**Biaxial strain in the (001) plane as a means of setting the mean nearest-neighbour distance of Co4NiSi10 (I4/m)**

The following runs, performed with PET-OMat-S in UPET 0.3.1, seek the biaxial strain in the (001) plane that brings the mean nearest-neighbour distance of Co4NiSi10 (I4/m) to 2.311 Å, with a tolerance of 0.001 Å. Calculations are available only at the following settings: -2.25, -1.5, -0.75 and 0 %.

The search begins at 0 %, where the result is 2.314 Å. So far the result is too high. It is known that stretching a crystal usually moves its atoms apart. The search therefore moves to -0.75 %, which yields 2.311 Å. This lies within the tolerance around the target of 2.311 Å, and the search ends after two runs.